We calculate the density of Sn (I4_1/amd) with PBE in the unnamed code at several values of the pressure, and stop when it reaches 11.5 g/cm³ within 0.3 g/cm³. At present the workflow accepts just the settings -2, -1, 0, 3, 7, 15, 30, 50, 75 and 100 GPa.

We start at 0 GPa and get 6.9 g/cm³. The result so far is too low. Since pressure raises the density, the search moves to 15 GPa, which gives 8.4 g/cm³. By a linear estimate, the target lies at about 46.0 GPa. The run at 50 GPa, the nearest available setting, gives 10.3 g/cm³. A linear estimate from the last two runs puts the target near 72.1 GPa. We run the nearest available setting, 75 GPa, and get 11.3 g/cm³. This is within the tolerance, so the search ends.

The next table summarizes all runs described above, in the order in which we carried them out.

| pressure (GPa) | density (g/cm³) |
|---|---|
| 0 | 6.9 |
| 15 | 8.4 |
| 50 | 10.3 |
| 75 | 11.3 |